We asked at which biaxial strain in the (100) plane the strain normal to the plane of Cs2Pb2Br3Cl3 (Cm) reaches 1.732 %, to within 0.200 %, and answered this with LDA calculations in VASP. The setting can take only the values -1.6, -0.8, +0.8 and +1.6 %, and no other values were available for the calculations.

The search begins at +1.6 %, with a result of -1.784 %. At this point the value is too low. It is known that a crystal that is stretched in a plane usually gets thinner across it. Following this, we chose +0.8 %, which gives -0.917 %. A straight line through the last two runs reaches the target at about -1.64 %. The nearest available setting is -1.6 %, which gives 1.778 %. With 1.778 % at -1.6 %, the target is met, after three runs.